Calculations with EAM, run in LAMMPS 22 Jul 2025, are used to find the biaxial strain in the (001) plane at which Fe3Ni2 (Fmmm) has a volume per atom of 11.395 Å³ to within 0.010 Å³. The choice of setting is confined to -0.5, 0, +0.5 and +1 %.

The search starts at +0.5 %, which gives 11.325 Å³. Because stretching a crystal usually gives it more volume, a value that is too low points towards +1 %. That setting yields 11.392 Å³. That is close enough to 11.395 Å³, and the search finishes here.